Among 12 crystals of space group P-31m, a crystal with a density of 5.6 g/cm³, within 0.1 g/cm³, is sought. Candidates are calculated one after another with PBEsol, using VASP.

The following table lists the candidates with their previously known mean atomic mass.

```
candidate    mean atomic mass (u)
AlIn5Ag6O12                 60.01
Mg5ZnTe6                    79.38
Ti2N                        36.58
BaSb2O6                     52.98
Zr4Al2CO                    55.86
CaSb2O6                     42.18
SrSb2O6                     47.46
CrP2O6                      23.33
PdAs2O6                     39.14
MgW2O6                      54.22
Zr10ZnCdPb6                129.62
Tl2MoO6                     66.74
```

The choice of the next candidate is guided by earlier results for crystals of space group P-31m, in which a higher mean atomic mass is mostly accompanied by a higher density. The first candidate is MgW2O6, with a calculated density of 8.1 g/cm³. Since the value exceeds the target, the next candidate should have a lower mean atomic mass. The calculation for CrP2O6, whose mean atomic mass is 23.33 u, gives 4.3 g/cm³. On a linear estimate from the last two results, the target corresponds to a mean atomic mass of about 33.90 u. The nearest remaining candidate is Ti2N, with 36.58 u. It gives 5.1 g/cm³. A linear estimate through the last two points indicates a mean atomic mass of about 44.86 u for the target. The remaining candidate nearest to this is SrSb2O6, at 47.46 u, which gives 5.4 g/cm³. Since the value falls short of the target, the next candidate should have a higher mean atomic mass. The calculation for BaSb2O6, whose mean atomic mass is 52.98 u, gives 5.6 g/cm³. The result matches the target of 5.6 g/cm³ within the tolerance, so this crystal is the one sought, found after five runs.